Finding the biaxial strain in the (010) plane that gives OsAs2 (Pnnm) a chosen density

Which biaxial strain in the (010) plane gives OsAs2 (Pnnm) a density of 11.07 g/cm³, within 0.01 g/cm³? Runs with PBEsol in VASP 6.6.1 settle it. Runs are possible only at the following settings: 0, +0.5, +1 and +1.5 %.

The first run, at 0 %, gives 11.16 g/cm³. The value so far is too high. Since stretching a crystal usually lowers its density, the next setting is +0.5 %. It gives 11.07 g/cm³. This meets the target of 11.07 g/cm³ within the tolerance, and the search ends after two runs.